## Finding a suitable maximum atomic spin moment among films that contain gadolinium

In this example we search 11 films that contain gadolinium for one with a maximum atomic spin moment of 6.755 μB, within 0.008 μB. Each candidate's maximum atomic spin moment is calculated in turn with PBEsol in the unnamed plane-wave code. Before we begin, it helps to look at the mean nearest-neighbour distance of each candidate, known from earlier calculations.

| candidate | crystal structure | film | mean nearest-neighbour distance (Å) |
|---|---|---|---|
| GdGa2InO6(100) | – | 13 Å, Gd at the surface | 1.9033 |
| GdNbO4(101) | I4_1/a | 14.2 Å | 1.9474 |
| GdGaO3(11-20) | – | 7 Å, Ga at the surface | 1.9186 |
| Gd2SeO2(10-11) | P-3m1 | 6.0 Å | 2.2647 |
| GdScPt6(111) | – | 9 Å, Sc at the surface | 2.7879 |
| Gd10Y5Au3Te12(001) | – | 9 Å, Gd at the surface | 2.9287 |
| Li3Gd2Ag5(110) | – | 11 Å, Gd at the surface | 2.8162 |
| GdS(110) | rock salt | 3.9 Å | 2.6421 |
| Eu3Gd2O5(110) | – | 9 Å, Gd at the surface | 2.3679 |
| Gd2O3(11-20) | P-3m1 | 3.7 Å | 2.1322 |
| Gd2SO2(0001) | – | 12 Å, S at the surface | 2.4363 |

In earlier results for films that contain gadolinium, the mean nearest-neighbour distance and the maximum atomic spin moment mostly rise together, with a larger mean nearest-neighbour distance going with a larger maximum atomic spin moment. This tells us which candidate to pick. The first candidate is GdS(110). Its maximum atomic spin moment comes out as 6.904 μB. The result is above the target, so the next candidate should have a smaller mean nearest-neighbour distance. We choose Gd2SeO2(10-11), with 2.2647 Å, and get 6.756 μB. This is within the tolerance, so this crystal is the one we were looking for.